The task was to find the biaxial strain in the (110) plane that brought the density of Ga2CdSe4 (I-4) to 5.02 g/cm³, within 0.01 g/cm³. Calculations were done with r2SCAN in VASP 6.6.1. Only the settings -1, 0, +1 and +2 % were accessible to the calculations.

The search began at 0 %, with a result of 5.16 g/cm³. Because stretching a crystal usually lowers its density, and the value so far was too high, we moved to +2 %. It gave 5.02 g/cm³. That result lay close enough to the target of 5.02 g/cm³, so no further runs were made.